**ScAlN2 (R-3m): adjusting shear strain between [0001] and [11-20] to reach a prescribed mean nearest-neighbour distance**

The aim is to find the shear strain between [0001] and [11-20] at which the mean nearest-neighbour distance of ScAlN2 (R-3m) reaches 2.0817 Å, within 0.0020 Å. This is determined by a series of PET-OMAD-S+D3(BJ) calculations in UPET. Calculations are available only at the following settings: 0, +1.12, +2.25 and +3.38 %.

The search begins at 0 %, where the result is 2.0926 Å. The first run used the extreme setting, and the value it gave is too high. Only settings on one side of the range remain, so +1.12 % is tried next. It gives 2.0819 Å. This agrees with the target of 2.0817 Å within the tolerance, and the search ends after two runs.